The aim is to find, among 13 crystals of space group Pmm2 that contain nickel, one whose net spin moment per atom equals 1.40 μB within 0.04 μB. Candidates are calculated one at a time with PBEsol, using the unnamed code.

Earlier calculations provide the density of states near the Fermi level of each candidate, listed as follows.

```
candidate	DOS within 0.2 eV of the Fermi level (states/eV per atom)
FeNi4Pd2Pt	1.1
Co3Ni3Sn2	1.3
CoNi6Pt	1.5
FeNi6Pt	1.3
MnCoNiPd	0.9
MnFeCo2Ni4	1.0
CoNiPd2	1.1
Ni6PdPt	1.8
MnCoNiPt	1.1
MnNi6Pt	1.4
FeCo3Ni3Pt	1.0
Ni6PtRu	1.6
Fe2Co3Ni	1.1
```

For crystals of space group Pmm2 that contain nickel, earlier results indicate that the net spin moment per atom is mostly smaller where the density of states near the Fermi level is higher. This trend guides the search.

The calculation begins with MnNi6Pt and yields 0.92 μB. Being below the target, the result calls for a lower density of states near the Fermi level. The next candidate, FeNi4Pd2Pt at 1.1 states/eV per atom, gives 0.79 μB. The result for FeNi4Pd2Pt does not follow the expected trend and moves away from the target. The density of states near the Fermi level is therefore not the sole influence, and further candidates are calculated. Since the result falls short of the target, the next candidate has a lower density of states near the Fermi level. This is MnCoNiPd (0.9 states/eV per atom), which gives 1.55 μB. This is above the target, so a crystal with a higher density of states near the Fermi level is next: MnFeCo2Ni4, with 1.0 states/eV per atom. It gives 1.37 μB. This matches the target of 1.40 μB, so the search ends with this crystal.